The aim is a band gap of 0.9 eV, within 0.1 eV, among 13 crystals that contain magnesium. Each candidate gets its own LDA calculation in CP2K. For the structures, a prior r2SCAN relaxation was used. Candidates and their known mean atomic mass:

| candidate | mean atomic mass (u) |
|---|---|
| CaMg2ZnCd2Se6 (Cm) | 71.06 |
| Mg3ScAl3In2O12 (Cm) | 29.54 |
| MgCdTe2 (P3m1) | 97.98 |
| Mg3Cu3P4 (P-43m) | 38.74 |
| Mg4ScAlO7 (P6_3/mmc) | 21.63 |
| Mg2Cd3Te5 (R3m) | 102.38 |
| MgMn6GeSn5 (P6mm) | 78.47 |
| MgZrTiO5 (Amm2) | 30.42 |
| MgO (rock salt) | 20.15 |
| MgZn5O6 (P3m1) | 37.27 |
| MgSc2Ga2 (P4/mbm) | 50.73 |
| CaMg2ZnCd2S6 (Cm) | 47.60 |
| Mg3Cu3As4 (P-43m) | 56.32 |

Earlier results for crystals that contain magnesium show that those with a higher mean atomic mass mostly have a smaller band gap. This guides the choice among the candidates.

MgCdTe2 is calculated first and gives 1.1 eV.

With the value too high, Mg2Cd3Te5 comes next for its higher mean atomic mass of 102.38 u, and it gives 0.9 eV.

This is the crystal we were looking for, so the search stops here.